Finding the strain along [001] under uniaxial stress that gives Ga2AsP (Cm) a wanted volume per atom

We want to find the strain along [001] under uniaxial stress at which Ga2AsP (Cm) attains a volume per atom of 21.494 Å³, to within 0.030 Å³. This is done with a series of calculations using PBEsol in VASP 6.6.1. In answering it, we can draw only on calculations at -2, -1, 0, +1 and +2 %, the settings at which runs are possible.

Starting at 0 %, we obtain 21.299 Å³.
The result up to this point is too low. It is known that stretching a crystal usually gives it more volume, so the setting has to be shifted accordingly, and with +2 % the calculation gives 21.589 Å³.
If the last two results are joined by a straight line, the target falls at about +1.3 %. The closest setting on offer is +1 %, which gives 21.442 Å³.
Although the target of 21.494 Å³ lies between the results for +1 % and +2 %, which are neighbours among the available settings, neither result is within the tolerance, so no setting meets the requirement. The nearest is +1 %, giving 21.442 Å³. Interpolating linearly between the two suggests that the target would be reached at roughly +1.4 %.